The mean nearest-neighbour distance of Cu3SbS4 (I-42m) is to be brought to 2.276 Å, within 0.002 Å, by adjusting the biaxial strain in the (100) plane. Each setting is calculated with PBEsol using GPAW. Calculations are available only at the following settings: -3, -1.5, 0, +1.5 and +3 %.

The first run, at -1.5 %, gives 2.284 Å. The next run uses -3 % and gives 2.276 Å. This choice follows from the value so far being too high, since stretching a crystal usually moves its atoms apart. This is within the tolerance, and the search ends after two runs.